Our aim is to tune the strain along [001] under uniaxial stress until the uniaxial stress of TiSiN2O (Cc) equals 0.684 GPa within 0.100 GPa, with every step computed using PBEsol in GPAW 26.7.0. The settings available for the runs are limited to -1, -0.5, +0.5 and +1 %.

The first run, at −0.5 %, gives −0.629 GPa. The result up to this point is too low. It is known that more stretching needs more tensile stress, so the setting has to be shifted accordingly, and with +1 % the calculation gives 1.326 GPa. From the last two points, a straight line hits the target at about +0.51 %. Running at +0.5 %, as close as the settings allow, yields 0.655 GPa. With this result inside the tolerance, the search stops, having taken three runs in total.